Biaxial strain in the (001) plane as a means to set the density of NbCr2MoN2 (P4mm)

Using GPAW with PBEsol, we search for the biaxial strain in the (001) plane that brings the density of NbCr2MoN2 (P4mm) to 8.544 g/cm³ within 0.010 g/cm³. The accessible settings are restricted to -1.5, -1, -0.5 and 0 %.

The run at 0 % returns 8.358 g/cm³. With the value too low, the next step follows from physics: stretching a crystal usually lowers its density. Hence -0.5 %, giving 8.421 g/cm³. A linear estimate from the last two runs points to about -1.48 %. We run the nearest setting, -1.5 %, and obtain 8.549 g/cm³. This satisfies the tolerance, and the search is complete after three runs.